Searching crystals that contain oxygen for a crystal with a given minimum direct gap

Target: a minimum direct gap of 8.59 eV, within 0.20 eV, among 9 crystals that contain oxygen. Each candidate is calculated with HSE06 in Quantum ESPRESSO, one after the other. Before these calculations, all structures had been relaxed with r2SCAN. For all candidates, the mean atomic mass is known beforehand:

```json
[
  {"candidate": "HfSiO4 (F-43m)", "mean atomic mass (u)": 45},
  {"candidate": "NaLiSc2Hf4O12 (Pm)", "mean atomic mass (u)": 51},
  {"candidate": "CaSO4 (Cmcm)", "mean atomic mass (u)": 23},
  {"candidate": "YAgO2 (R-3m)", "mean atomic mass (u)": 57},
  {"candidate": "NaNbO3 (R-3)", "mean atomic mass (u)": 33},
  {"candidate": "BeO (P4_2/mnm)", "mean atomic mass (u)": 13},
  {"candidate": "PtO2 (Pnnm)", "mean atomic mass (u)": 76},
  {"candidate": "CaCo2O4 (Pnma)", "mean atomic mass (u)": 32},
  {"candidate": "MgO (rock salt)", "mean atomic mass (u)": 20}
]
```

The choice of candidate follows a trend from earlier results for crystals that contain oxygen: where the mean atomic mass is higher, the minimum direct gap is mostly smaller.

The first run, for YAgO2, yields a minimum direct gap of 4.42 eV. With the value too low, CaSO4 follows, with a lower mean atomic mass of 23 u. It yields 8.62 eV. The value meets the target 8.59 eV within the tolerance, so this crystal is the result of the search.